Target ionisation energy for PbBr2 (single layer) through adjustment of the share of Br replaced by Cl

The question here is at which share of Br replaced by Cl the ionisation energy of PbBr2 (single layer) reaches 7.97 eV, within 0.02 eV. We answer it with HSE06 calculations in VASP 6.6.1. All structures used here were first relaxed with PBE. The choice is limited to 0, 33.3, 50, 83.3 and 100 %. Runs at other settings are not possible.

Our starting point is 100 %, which gives 8.05 eV.

Because the first run already sat at the end of the range and came out too high, every remaining setting lies on one side of it. We therefore continued with 50 % and obtained 7.82 eV.

A linear estimate from the last two runs puts the target near 83 %. We run at 83.3 %, the closest setting available, and get 7.96 eV.

This meets the target of 7.97 eV within the tolerance, so no further runs are needed.